## Finding a given effective electron mass within crystals that contain aluminium

One at a time, 8 crystals that contain aluminium are calculated with PBEsol in the unnamed code until one reaches an effective electron mass of 0.201 mₑ, within 0.020 mₑ.

Earlier calculations give the band gap of each candidate:

```
candidate             band gap (eV)
NaAlTe2 (I-42d)                 2.2
YAlGaInO6 (R3)                  2.8
Al3Ga4InAs8 (Pm)                0.6
LaLuAl2O6 (I-42m)               3.8
YSc3Al4In4N12 (P3m1)            1.6
Al2GaB3N6 (P3m1)                3.4
Al6AsN5 (P31m)                  2.7
LaScAl2O6 (P4/nbm)              2.8
```

Earlier results for crystals that contain aluminium show that a larger band gap mostly goes with a larger effective electron mass. This guides the choice.

For Al6AsN5, the first candidate, the effective electron mass comes out as 0.261 mₑ. This is too high, so the next candidate has a smaller band gap: NaAlTe2, at 2.2 eV. It gives 0.196 mₑ. NaAlTe2 meets the target with 0.196 mₑ, after two runs.